To find which of 11 crystals of space group P4/mmm has a formation energy of -0.8552 eV/atom, within 0.0800 eV/atom, we run PBE calculations in CP2K 2026.2 on one candidate at a time.

Here is the mean nearest-neighbour distance of each candidate, as found in earlier calculations.

```
candidate   mean nearest-neighbour distance (Å)
Cs2LuTa2O8                               2.2810
TiNbSn2O6                                2.1451
SrZrTeO2                                 2.4855
SrTiSnPbO6                               2.1713
YCd4SbS2O2                               2.4853
Ca2TaInO6                                2.1374
Sr3Zr2HfO9                               2.2490
NiRuSi2                                  2.4812
Rb2InAuI6                                3.1944
Bi4TeSO4                                 2.5663
Ge4Se3S                                  2.7756
```

Among crystals of space group P4/mmm, a larger mean nearest-neighbour distance mostly goes with a higher formation energy, according to earlier results. This helps us choose.

First comes SrZrTeO2: -2.1875 eV/atom. Too low. We pick a crystal with a larger mean nearest-neighbour distance, Ge4Se3S (2.7756 Å), and get -0.2419 eV/atom. Draw a straight line through the last two results: it reaches the target at a mean nearest-neighbour distance of about 2.6842 Å. Among those left, Bi4TeSO4 with 2.5663 Å is nearest. Its result is -0.8709 eV/atom. This crystal meets the target within the tolerance, and the search ends after three runs.